The task is to find, among 13 crystals that contain carbon, a crystal with a density of 9.72 g/cm³ within 0.30 g/cm³. We use AM05 in VASP and treat the candidates one by one.

The following table lists the mean atomic mass of each candidate, which is known beforehand.

| candidate | structure | mean atomic mass (u) |
|---|---|---|
| Si4GeC3 | P-43m | 28 |
| Li2YB2C | I4/mmm | 23 |
| TaV3C4 | Pm-3m | 48 |
| Sc2PC2 | I4/mmm | 29 |
| Cd3Pb3B2C2 | P-6m2 | 100 |
| Ta2VCN2 | Amm2 | 75 |
| Al2CO | P-6m2 | 20 |
| Mo2C | CdI2 type | 68 |
| NbAlPC | P3m1 | 41 |
| TaNb2C3 | R32 | 67 |
| GeC | zinc blende | 42 |
| SiC | Cm | 20 |
| VCrB7C | Pm | 19 |

For crystals that contain carbon, previous results indicate that mean atomic mass and density mostly rise together, so that a higher mean atomic mass points to a higher density. This serves as a guide in the search.

The first candidate is Sc2PC2, and its density comes out as 3.88 g/cm³.

This result is too low, so we turn to a crystal with a higher mean atomic mass: Ta2VCN2, whose mean atomic mass is 75 u. It gives 11.51 g/cm³.

A linear estimate from the last two results places the target near a mean atomic mass of 64 u. We take TaNb2C3, the closest of those left at 67 u, and obtain 9.78 g/cm³.

With this crystal the search reaches its goal. It takes three runs in all.